# Selection from crystals of space group P-4m2 on the basis of effective electron mass

Which of 14 crystals of space group P-4m2 has an effective electron mass of 0.50 mₑ, within 0.03 mₑ, was determined by calculating the effective electron mass of the candidates one by one with PBE in GPAW 26.7.0.

Earlier calculations provide the minimum direct gap for every candidate. These values are given below.

<table>
<tr><th>candidate</th><th>minimum direct gap (eV)</th></tr>
<tr><td>MgCdTe2</td><td>1.406</td></tr>
<tr><td>Zr3HfO8</td><td>4.139</td></tr>
<tr><td>Al2Ga2SbAs3</td><td>0.562</td></tr>
<tr><td>Ga2AsP</td><td>0.750</td></tr>
<tr><td>CdPbSe2</td><td>1.136</td></tr>
<tr><td>InBN2</td><td>0.717</td></tr>
<tr><td>Al2Ga4Sb3P3</td><td>0.305</td></tr>
<tr><td>Cs2Sr2Br3Cl3</td><td>4.697</td></tr>
<tr><td>ZrHfN2F2</td><td>3.593</td></tr>
<tr><td>GaBP2</td><td>0.746</td></tr>
<tr><td>Cs2Pb2Br3Cl3</td><td>1.907</td></tr>
<tr><td>Si5Ge6Sn</td><td>0.341</td></tr>
<tr><td>Al4BiSb3</td><td>0.787</td></tr>
<tr><td>ScInN2</td><td>1.849</td></tr>
</table>

Candidates were selected with the help of earlier results for crystals of space group P-4m2, which show that a larger minimum direct gap mostly coincides with a larger effective electron mass.

A value of 0.12 mₑ was obtained for the first candidate, MgCdTe2. As the value was too low, ZrHfN2F2 was taken next because of its larger minimum direct gap of 3.593 eV. A value of 1.28 mₑ was obtained. According to a linear estimate, the target corresponded to a minimum direct gap of about 2.122 eV. The next candidate was Cs2Pb2Br3Cl3 (1.907 eV), which gave 0.25 mₑ. The search did not yield the wanted crystal. According to the rule followed and the results collected, its minimum direct gap should lie between 1.907 eV and 3.593 eV. No candidate that remains untried has a minimum direct gap in this interval. The closest result was obtained for Cs2Pb2Br3Cl3, for which 0.25 mₑ was computed.